Target: a volume per atom of 10.483 Å³ for GaCuW2O8 (P2), within 0.006 Å³. The setting varied is strain along [001] under uniaxial stress, and each run is carried out with r2SCAN+D3(BJ) in the unnamed plane-wave code. Runs are possible at -3.6, -2.4, -1.2 and 0 % and at no other setting.

We start at 0 %, which gives 10.594 Å³. Because stretching a crystal usually gives it more volume and the current value is too high, the workflow selects −1.2 % as the next setting. It returns 10.554 Å³. The last two runs, joined by a straight line, point to about −3.3 %. Running at the nearest available setting, −3.6 %, gives 10.482 Å³. As this falls within the tolerance, the search is complete after three runs.